## Finding a crystal with a chosen maximum zone-centre phonon frequency without LO shift among crystals that contain gadolinium

Which crystal should we pick? The candidates are 16 crystals that contain gadolinium. The goal is a maximum zone-centre phonon frequency without LO shift of 301 cm⁻¹, within 20 cm⁻¹. We compute the maximum zone-centre phonon frequency without LO shift of each candidate separately, with MACE-MPA-0 in MACE.

Each candidate's mean atomic mass is known in advance. The table gives it:

| candidate | structure | mean atomic mass (u) |
|---|---|---|
| GdNi3B | Pm-3m | 68.8 |
| GdMn2Sb2 | P-3m1 | 102.1 |
| NaGdGa6 | P4/mmm | 74.8 |
| GdAuSb2 | P4/nmm | 149.4 |
| GdAgS2 | R3m | 82.3 |
| LiGd | CsCl type | 82.1 |
| GdN | rock salt | 85.6 |
| GdCdHg | P6_3/mmc | 156.8 |
| Gd2ScAlO6 | P4/mmm | 48.2 |
| GdMg | CsCl type | 90.8 |
| GdCo2SiGe | I4mm | 75.2 |
| NdGdV2O6 | P4/mmm | 49.9 |
| GdSc3O6 | Cm | 38.8 |
| Gd4BiSbS4 | P4/mmm | 108.8 |
| GdZn | CsCl type | 111.3 |
| Gd2AlGaO6 | C2/m | 50.7 |

For crystals that contain gadolinium, past results show a trend. When the mean atomic mass is higher, the maximum zone-centre phonon frequency without LO shift is mostly lower. We let this guide the search.

Our first calculation is for GdZn. It gives 117 cm⁻¹. With the result below the target, the search moved to GdAgS2, whose mean atomic mass is lower at 82.3 u, and obtained 276 cm⁻¹. A linear estimate gives a mean atomic mass of about 77.7 u. We choose GdCo2SiGe, whose mean atomic mass of 75.2 u is the closest remaining. The calculation gives 355 cm⁻¹. A linear estimate from the last two results points to a mean atomic mass near 80.1 u. The closest remaining candidate is LiGd, with 82.1 u. Its result is 292 cm⁻¹. This crystal is the one we were looking for.